In this exercise, the band gap of 12 crystals of space group Cmc2_1 is calculated one candidate at a time, using r2SCAN+D3(BJ) in the unnamed code, until one comes within 0.1 eV of 0.5 eV. Earlier calculations give the volume per atom of each candidate, as listed in the table below.

| candidate | volume per atom (Å³) |
|---|---|
| GaInTe3 | 32.2 |
| In2Te3 | 34.0 |
| B3Sb2P | 15.4 |
| Ag2SnSeS2 | 25.1 |
| K2S3 | 26.3 |
| In2O3 | 12.3 |
| Ga2InN3 | 12.5 |
| In2Se3 | 27.3 |
| SiS | 22.1 |
| Al2InN3 | 11.8 |
| PNF2 | 13.4 |
| In2S3 | 23.8 |

To guide the choice, we rely on earlier results for crystals of space group Cmc2_1: where the volume per atom is larger, the band gap is mostly smaller.

1. The search begins with GaInTe3, for which the result is 0.8 eV.
2. To bring the value down, we pick a crystal with a larger volume per atom: In2Te3, at 34.0 Å³. This gives 0.5 eV.

This crystal meets the requirement, so no further candidates need to be checked.